**Search among crystals of space group Immm for a target Young's modulus**

Among 13 crystals of space group Immm, a Young's modulus of 273 GPa (tolerance 10 GPa) is sought. Each candidate is calculated in turn with SevenNet-0 using SevenNet 0.13.0. From earlier calculations, the mean nearest-neighbour distance values are as follows.

```
candidate   mean nearest-neighbour distance (Å)
Lu2YN3                                    2.378
Y3In2N5                                   2.406
TaNbAl2O8                                 1.955
Na3Ag2F5                                  2.370
HfTi2N3                                   2.161
Rb2MoAsP                                  2.761
TiSi2SnO8                                 1.841
Hf2Nb2SiN5                                2.123
ZrHf3O8                                   2.098
NiCu2Rh2                                  2.461
Ta2VC3                                    2.179
LuTa2AlO8                                 1.975
Zr4TiN5                                   2.251
```

The choice follows a trend seen in earlier results for crystals of space group Immm: where the mean nearest-neighbour distance is larger, the Young's modulus is mostly lower. The search starts with Y3In2N5, which gives 203 GPa. Since the value is below the target, a candidate with a smaller mean nearest-neighbour distance follows: Ta2VC3, at 2.179 Å. Result: 291 GPa. A linear estimate from the last two results gives a mean nearest-neighbour distance of about 2.225 Å. The closest remaining candidate is Zr4TiN5 (2.251 Å), which yields 276 GPa. It matches the target of 273 GPa. Search complete after three runs.